Search for a given maximum zone-centre phonon frequency without LO shift among crystals that contain lanthanum

For 9 crystals that contain lanthanum, the maximum zone-centre phonon frequency without LO shift is calculated successively with PET-OMAD-S in UPET until one is found with a value of 307 cm⁻¹, within 8 cm⁻¹.

The table below lists the mean nearest-neighbour distance of every candidate, taken from earlier calculations.

```
candidate           mean nearest-neighbour distance (Å)
La2Hg3Pt3 (Amm2)                                  2.877
LaScP (I4/mmm)                                    2.884
LaNi2Si2 (I4/mmm)                                 2.474
LaSiGe (P6_3/mmc)                                 2.711
LaSc4InN6 (C2/m)                                  2.181
La3Sn (Cu3Au type)                                3.494
LaAg3Si2 (P6/mmm)                                 2.725
La2ZnAg4Pb (R-3m)                                 2.901
La4AlAgSn2 (C2/m)                                 3.047
```

Among crystals that contain lanthanum, previous calculations indicate that a larger mean nearest-neighbour distance generally accompanies a lower maximum zone-centre phonon frequency without LO shift. The search is directed accordingly. Starting with La4AlAgSn2, the calculated maximum zone-centre phonon frequency without LO shift amounts to 229 cm⁻¹. Because this value is below the target, the next calculation concerns La2Hg3Pt3, whose mean nearest-neighbour distance is smaller, at 2.877 Å. It returns 142 cm⁻¹. The result for La2Hg3Pt3 moved away from the target, contrary to the rule of thumb, which shows that the mean nearest-neighbour distance does not determine the outcome alone. The search continues nonetheless. Since the value falls short of the target, the search turns to a crystal with a smaller mean nearest-neighbour distance, namely LaSiGe (2.711 Å). The result is 308 cm⁻¹. Accordingly, this is the crystal sought, and no further candidates need to be examined.